# Finding a crystal with a wanted minimum optical phonon frequency among crystals of space group R-3

The question was which of 11 crystals of space group R-3 has a minimum optical phonon frequency of 152.82 cm⁻¹, within 4.00 cm⁻¹. The minimum optical phonon frequency had to be calculated with rigid-ion Morse in LAMMPS 22 Jul 2025 for one candidate at a time.

Each candidate's mean atomic mass, known in advance, is given below:

| candidate | mean atomic mass (u) |
|---|---|
| ZnSiO3 | 28 |
| ZrZnO3 | 41 |
| GeSn3O8 | 46 |
| ZrNiO3 | 40 |
| ScAlO3 | 24 |
| Ba2Zr2Ge3O12 | 46 |
| MgGeO3 | 29 |
| TiZnO3 | 32 |
| CaZrO3 | 36 |
| MgSnO3 | 38 |
| MgSiO3 | 20 |

The search was guided by a trend seen in earlier results for crystals of space group R-3, namely that a higher mean atomic mass mostly comes with a lower minimum optical phonon frequency. The first calculation, for ScAlO3, gave 239.11 cm⁻¹. That is too high, so I took a crystal with a higher mean atomic mass next: ZrZnO3, with a mean atomic mass of 41 u. It gave 129.49 cm⁻¹. As the value was too low, I moved to CaZrO3, whose mean atomic mass of 36 u is lower. It gave 212.65 cm⁻¹. From a linear estimate through the last two results, a mean atomic mass of about 40 u would be needed. The nearest candidate left was ZrNiO3, at 40 u, giving 152.43 cm⁻¹. This is the crystal I was looking for, so the search ends here.